Which of the vanadium-doped crystals that contain oxygen has the required change in volume per atom

Target: a change in volume per atom of -1.138 %, within 0.100 %, among 15 vanadium-doped crystals that contain oxygen. Candidates were calculated one by one with PBEsol in VASP. The distance to the site's neighbours of each candidate is already known from earlier calculations:

```
candidate  crystal structure                     defect  mean distance to neighbours (Å)
SrSnO3                   R-3  V-doped, cell of 30 atoms                           1.9733
Zr3SiO8                P-43m  V-doped, cell of 48 atoms                           1.8256
Ti2MnNiO6                 R3  V-doped, cell of 40 atoms                           1.9353
Zr2HfTiO8              P-42m  V-doped, cell of 24 atoms                           2.1600
Hf2SiSnO8              I-4m2  V-doped, cell of 24 atoms                           1.9225
MoO3               ReO3 type  V-doped, cell of 32 atoms                           1.8739
K2WO4                   C2/m  V-doped, cell of 28 atoms                           1.7157
KAlGeO4                 P31c  V-doped, cell of 42 atoms                           1.7819
MgZnW2O8                  P2  V-doped, cell of 24 atoms                           1.9151
Zr3HfO8                 Pmm2  V-doped, cell of 24 atoms                           1.8530
ZrHf3O8                I-42m  V-doped, cell of 24 atoms                           1.8413
BaTi2PbO6               I4mm  V-doped, cell of 30 atoms                           1.9032
Ba2ZnWO6               Fm-3m  V-doped, cell of 40 atoms                           1.8933
SrTiO3                I4/mcm  V-doped, cell of 40 atoms                           1.9078
MgCdSn2O6                 R3  V-doped, cell of 40 atoms                           1.9627
```

Earlier results for vanadium-doped crystals that contain oxygen suggest that the change in volume per atom is mostly smaller where the distance to the site's neighbours is larger, and the search uses this as a guide. We began with V-doped MgCdSn2O6, which gives -1.481 %. The result is below the target, so we moved to V-doped Hf2SiSnO8, whose distance to the site's neighbours is smaller at 1.9225 Å. It gives -2.711 %. For V-doped Hf2SiSnO8 the value went the wrong way despite the rule of thumb, which shows that the distance to the site's neighbours does not decide everything. We carried on. Since the value falls short, we chose V-doped KAlGeO4, with a smaller distance to the site's neighbours of 1.7819 Å, and obtained 0.569 %. From the last two runs, a linear estimate points to a distance to the site's neighbours of about 1.8551 Å. V-doped Zr3HfO8, with 1.8530 Å, is closest among the rest and yields -0.630 %. The last two results, taken on a straight line, point to a distance to the site's neighbours near 1.8831 Å. Next is V-doped MoO3, closest at 1.8739 Å. It gives -1.068 %. That identifies the crystal sought, and no further candidates are needed.